Goal: find the strain along [100] under uniaxial stress at which the band gap of KLaSn2O6 (P4/mmm) reaches 2.43 eV, within 0.02 eV. Calculations with r2SCAN in GPAW answer this. We can run at -2.4, -1.2, 0, +1.2 and +2.4 %, nothing in between.

Run one is at 0 % and gives 2.28 eV. The value is below the target. A single run says nothing about direction, so -1.2 % is tried as well and gives 2.36 eV. Drawing a straight line through the last two results puts the target near -2.3 %. Next run at -2.4 %, the nearest available, gives 2.43 eV. With 2.43 eV at -2.4 %, the search ends after three runs.

Runs described so far, listed in the order made:

<table>
<tr><th>strain (%)</th><th>band gap (eV)</th></tr>
<tr><td>0</td><td>2.28</td></tr>
<tr><td>-1.2</td><td>2.36</td></tr>
<tr><td>-2.4</td><td>2.43</td></tr>
</table>